The volume per atom of Sc5GaN6 (C2/m) depends on the biaxial strain in the (001) plane. We look for the biaxial strain in the (001) plane that gives 11.278 Å³, within 0.030 Å³. For this we run HSE06 calculations in VASP. Settings in between cannot be run. The allowed settings are 0, +1, +2 and +3 %.

We start at 0 %. The result is 11.082 Å³. Our value is too low. It is known that stretching a crystal usually gives it more volume. This points to +2 % as the next setting. With +2 %, the value is 11.435 Å³. A linear estimate from the last two runs points to about +1.1 %. We take the nearest setting, +1 %. The result is 11.258 Å³. The tolerance is met. The search took three runs in total.